A sequence of runs with r2SCAN in VASP is carried out to identify the biaxial strain in the (001) plane at which the band gap of NaSrIn3P4 (P-43m) equals 0.40 eV within 0.01 eV. The settings considered here are restricted to 0, +1, +2 and +3 %.

The search is begun at 0 %, where 0.64 eV is found. The first calculation used the setting at one end of the range and gave a value above the target. The search was accordingly restricted to the remaining side, where +2 % yielded 0.48 eV.

A linear estimate from the last two runs places the target near +3.0 %. The closest setting available is +3 %, and it yields 0.40 eV. The result is therefore sufficiently close to the target of 0.40 eV, and no further runs were needed.